Question: at which biaxial strain in the (110) plane does the density of ScNbSi2O8 (I-4m2) reach 4.373 g/cm³, within 0.007 g/cm³? Answered with r2SCAN calculations in VASP. Calculations can be done at -3.6, -2.4, -1.2 and 0 % only.

Initial setting -3.6 % gives 4.422 g/cm³. So far the result is too high. Because stretching a crystal usually lowers its density, the search moves to -2.4 %. The result there is 4.374 g/cm³. This is within the tolerance, so the search ends.